# How I found the biaxial strain in the (0001) plane for a chosen density in NiS (NiAs type)

The question is at which biaxial strain in the (0001) plane the density of NiS (NiAs type) reaches 5.96 g/cm³, within 0.01 g/cm³. I answered it with LDA calculations in SIESTA. Keep in mind that I can only compute at -2.4, -1.2, 0, +1.2 and +2.4 %.

My first run was at 0 %, which gives 6.03 g/cm³. At this point the value is too high. Since stretching a crystal usually lowers its density, I moved to +2.4 %, which gave 5.88 g/cm³. Linearly, the last two runs point to about +1.1 %. I used +1.2 %, the nearest available setting, which comes out at 5.96 g/cm³. That falls inside the tolerance, and the search took three runs in total.